Among 10 crystals that contain lead, we look for one with a minimum direct gap of 0.80 eV, within 0.10 eV. The minimum direct gap is calculated with optB86b-vdW using VASP 6.6.1, for one candidate after another. Before these calculations, the structures had been relaxed with another method, PBEsol.

For each candidate we already know the mean atomic mass, as the following table shows.

| candidate | structure | mean atomic mass (u) |
|---|---|---|
| ZrTiPb2O6 | Amm2 | 64.9 |
| ScTaPb2O6 | P4/mmm | 73.6 |
| ScNbPb2O6 | P4/mmm | 64.8 |
| Pb4Se3S | Pmmm | 137.2 |
| CaZr2PbO6 | P4/mmm | 52.6 |
| GePbSeS3 | P1 | 75.8 |
| Hg3Pb2Se5 | I-4m2 | 141.1 |
| CaHf2PbO6 | P4/mmm | 70.0 |
| ScPb2BiO6 | P4/mmm | 76.4 |
| MgZnPb3Te5 | Cm | 134.9 |

The choice is guided by earlier results for crystals that contain lead. In these, a higher mean atomic mass mostly comes with a smaller minimum direct gap. For the first candidate, Pb4Se3S, the minimum direct gap is 0.19 eV. As the value falls short of the target, a crystal with a lower mean atomic mass is chosen next. This is MgZnPb3Te5, at 134.9 u, and the result is 0.56 eV. That is too low, so the next candidate should have a lower mean atomic mass: GePbSeS3, at 75.8 u. It gives 0.68 eV. Below the target: a lower mean atomic mass is needed, and ScTaPb2O6, at 73.6 u, gives 2.05 eV. After four runs, it is worth taking stock. The rule behind the search, together with the values computed so far, places the wanted mean atomic mass between 73.6 u and 75.8 u. None of the candidates left to try has a value in that interval, so the search stops at this point. Of the crystals computed, GePbSeS3 came closest, at 0.68 eV.